The goal is an effective hole mass of 1.40 mₑ, within 0.01 mₑ. There are 9 sheets that contain zirconium to choose from, and each is calculated with r2SCAN+D3(BJ) in VASP only when needed. From earlier calculations, the minimum direct gap is already known for each candidate:

| candidate | form | minimum direct gap (eV) |
|---|---|---|
| ZrHfSn2S8 | single layer | 1.9 |
| ZrSeS | 5 layers | 1.4 |
| Zr2Se3S | 3 layers | 0.8 |
| ZrHf2Te2S4 | 2 layers | 1.2 |
| ZrSn3Se8 | single layer | 0.5 |
| ZrSn2S6 | single layer | 1.8 |
| ZrHfS4 | single layer | 1.5 |
| ZrHfTiS6 | single layer | 1.4 |
| ZrNCl | 2 layers | 2.5 |

To pick the next candidate, we use a trend seen in earlier results for sheets that contain zirconium: a larger minimum direct gap mostly comes with a larger effective hole mass.

Starting with Zr2Se3S, the result is 0.22 mₑ.

With the value below the target, ZrNCl is chosen for its larger minimum direct gap of 2.5 eV. It yields 1.40 mₑ.

Here the search ends, since this is the crystal we wanted.